Our question concerns Al3AsP2 (P3m1): for which strain along [1-100] under uniaxial stress is its transverse strain equal to −0.22 %, within a tolerance of 0.04 %? We answer it by calculation, using UPET 0.3.1 with PET-OMAD-S. In the present case, a calculation can be run at -1.5, -0.75, +0.75 and +1.5 % only.

We begin at −0.75 % and obtain 0.20 %. The current value is too high. From physics we expect the following: a crystal that is stretched in one direction usually shrinks across it. Following this, we continue with +0.75 % and obtain −0.21 %. This lies within the tolerance, and we stop the search at this point.